At which strain along [111] under uniaxial stress does the density of Al2CoIr (Heusler) reach 9.90 g/cm³ within 0.01 g/cm³? Determined by calculations with MACE-MPA-0 in MACE 0.3.16. Calculations can be run at -1, 0, +1 and +2 % and at no other settings.

Run 1 at 0 %: 9.87 g/cm³.

−1 % comes next, because the value is too low and stretching a crystal usually lowers its density. It yields 9.92 g/cm³.

Search ended without a match. Results for the adjacent settings −1 % and 0 % enclose 9.90 g/cm³ but are outside tolerance. −1 % comes closest with 9.92 g/cm³, and a straight line between the two crosses the target near −0.6 %.